**Which of the crystals that contain gallium reaches the wanted shear modulus?**

Which of 14 crystals that contain gallium has a shear modulus of 67.0 GPa, within 2.0 GPa? We calculate the shear modulus one candidate at a time with SevenNet-l3i5+D3(BJ) in SevenNet. Earlier calculations provide the formation energy of each candidate, listed below.

```
candidate,formation energy (eV/atom)
ScGaIn2O6 (P-3m1),-2.17
GaInSeS (P-6m2),-0.58
Ga3SeS2 (C2/m),-0.67
Ga3InS4 (P3m1),-0.67
GaIn5Se6 (Cm),-0.49
GaIn3Se3S (Cm),-0.52
GaIn4P5 (I-4),-0.22
Al2GaB3N6 (Cm),-0.87
Y2AlGa3In2O12 (R3),-2.33
Ga3SbO6 (R3),-1.65
AlGa10InAs2P10 (P1),-0.23
AlGa2InO6 (P-3m1),-2.05
Ga6TeSe5 (Cm),-0.51
Sr3TaGa3Si2O14 (P321),-2.74
```

The search relies on earlier results for crystals that contain gallium, in which a higher formation energy mostly comes with a lower shear modulus.

We start with AlGa10InAs2P10, which gives 25.8 GPa. We are below the target and move to a lower formation energy: Ga3SbO6, at −1.65 eV/atom, yields 60.6 GPa. The linear estimate through the last two points is a formation energy of −1.91 eV/atom. The nearest candidate still open is AlGa2InO6, with −2.05 eV/atom. The result is 68.6 GPa. This crystal meets the criterion, and the search closes.